Task: find which of 13 crystals of space group Cm has an electronic permittivity of 3.18, within 0.10. The electronic permittivity is calculated for one candidate at a time with PBEsol in the unnamed plane-wave code.

Each candidate's band gap, as obtained in earlier calculations, is given here.

<table>
<tr><th>candidate</th><th>band gap (eV)</th></tr>
<tr><td>NbAl2SbO8</td><td>2.94</td></tr>
<tr><td>NbIn2SbO8</td><td>1.88</td></tr>
<tr><td>Al2SiGeO7</td><td>3.67</td></tr>
<tr><td>Ba2Sr2CaO5</td><td>2.33</td></tr>
<tr><td>NbGa2SbO8</td><td>2.47</td></tr>
<tr><td>ZrHfTi2O8</td><td>3.37</td></tr>
<tr><td>NaLi2Sc3N3Cl3</td><td>3.48</td></tr>
<tr><td>CuAg2C3S3N3</td><td>2.01</td></tr>
<tr><td>K2Li3TlI3Br3</td><td>3.30</td></tr>
<tr><td>Sc2AlInN4</td><td>1.26</td></tr>
<tr><td>La4C4SO3</td><td>2.36</td></tr>
<tr><td>Sc2Al3BN6</td><td>1.77</td></tr>
<tr><td>Cs2LiGaHF5</td><td>5.66</td></tr>
</table>

Within crystals of space group Cm, candidates with a larger band gap have mostly shown a lower electronic permittivity in earlier results, which directs the selection.

Run 1: K2Li3TlI3Br3, giving 3.92. To lower the result, Al2SiGeO7 is tried, with a larger band gap of 3.67 eV. It gives 3.24. This crystal is the one sought, and the search ends.